# Fermi velocity as a selection criterion for crystals of space group R3m

The task is to find, among 10 crystals of space group R3m, one with a Fermi velocity of 4.91 ×10⁵ m/s ± 0.20 ×10⁵ m/s. The candidates are calculated one after another with LDA in GPAW. Structural relaxation preceded the calculations and was done with PBEsol. The following table gives the known mean atomic mass of every candidate.

| candidate | mean atomic mass (u) |
|---|---|
| KTiPI | 61.2 |
| NiAgPCl | 58.2 |
| SiSn2Pb | 118.2 |
| GeSnPb2 | 151.4 |
| TaSiC2 | 58.3 |
| NbSiC2 | 36.3 |
| NiSnSb2 | 105.2 |
| CrAgTeSe | 91.6 |
| VSiC2 | 25.8 |
| NbWC | 96.3 |

The choice is guided by a trend seen in earlier results for crystals of space group R3m: where the mean atomic mass is higher, the Fermi velocity is mostly higher. We start with TaSiC2, which gives 3.70 ×10⁵ m/s. Since the value falls short of the target, we turn to a crystal with a higher mean atomic mass, CrAgTeSe (91.6 u). Its result is 3.55 ×10⁵ m/s. With CrAgTeSe, the value went in the wrong direction. The mean atomic mass evidently does not decide the result on its own, and the search goes on. A candidate with a higher mean atomic mass should bring the value up. The next one is SiSn2Pb, whose mean atomic mass is 118.2 u, and it gives 6.15 ×10⁵ m/s. Linear estimate from the last two results: the target should lie at a mean atomic mass near 105.5 u. The closest remaining candidate is NiSnSb2, with 105.2 u. Its result is 5.60 ×10⁵ m/s. Joining the last two results by a straight line gives a mean atomic mass of about 88.9 u for the target. Among those left, NbWC is closest, at 96.3 u, and it gives 5.04 ×10⁵ m/s. This matches the target of 4.91 ×10⁵ m/s within the tolerance. The crystal sought has been found.